Our task is to find the strain along [001] under uniaxial stress for which the mean nearest-neighbour distance of Si11Sn (Cm) comes to 2.4198 Å, allowing a deviation of 0.0007 Å. The calculations are done with GFN1-xTB in tblite. Only a fixed set of settings is available for the runs, namely -2.25, -1.5, -0.75 and 0 %.

At 0 %, the starting point, the calculation yields 2.4211 Å. The result so far is too high. Since stretching a crystal usually moves its atoms apart, the next setting should lie on the side that corrects this, so we ran -1.5 %, which gave 2.4141 Å.

At -1.5 % we were on one side of the target and at 0 % on the other. The next run, at -0.75 %, sits between the two and gives 2.4177 Å. We were not able to reach the target within the tolerance. It lies between the results for -0.75 % and 0 %, two neighbouring settings, and no setting exists between them. The best we can report is 0 %, with 2.4211 Å. A linear estimate places the target of 2.4198 Å at about -0.29 %.